## The shear modulus across crystals that contain oxygen and the choice of a candidate

The aim of this numerical experiment is to find, among 11 crystals that contain oxygen, one whose shear modulus is 57.3 GPa within 4.0 GPa. The shear modulus is calculated with PBEsol in the unnamed code, one candidate at a time.

Earlier calculations provide the formation energy for every candidate, and these values are collected in the table below.

| candidate | structure | formation energy (eV/atom) |
|---|---|---|
| TiO2 | Pbcn | -3.122 |
| Lu4S5O | C2 | -2.232 |
| ZrAl2PbO6 | P4/mmm | -2.583 |
| VSnO4 | Pmn2_1 | -1.956 |
| Zn2AlAgS2O2 | Fmm2 | -1.153 |
| Ba2TiRuO6 | P4/mmm | -2.558 |
| SrCaTa2O6 | P4/mmm | -2.900 |
| MgZnCu2O4 | Pmmm | -1.277 |
| HfGeO4 | F-43m | -2.438 |
| Zr3NbO8 | Pmmm | -3.193 |
| Al2O3 | R-3c | -3.099 |

Earlier results for crystals that contain oxygen show that those with a higher formation energy mostly have a lower shear modulus, and this guides the choice of the next candidate.

The calculation for HfGeO4, the first candidate, yields 18.3 GPa. The result is below the target, so we continue with Al2O3, a candidate with a lower formation energy (-3.099 eV/atom), and obtain 153.2 GPa. From the last two results on a straight line, the target lies at about -2.629 eV/atom in formation energy. The run on ZrAl2PbO6 (-2.583 eV/atom) gives 129.5 GPa. The result is above the target, so we continue with Ba2TiRuO6, a candidate with a higher formation energy (-2.558 eV/atom), and obtain 102.5 GPa. In total, four runs were carried out, and the search ends without locating the wanted crystal. From the trend in the results and the guiding rule, its formation energy ought to lie between -2.558 eV/atom and -2.438 eV/atom, but the remaining candidates all fall outside this window. The nearest value found belongs to HfGeO4 and amounts to 18.3 GPa.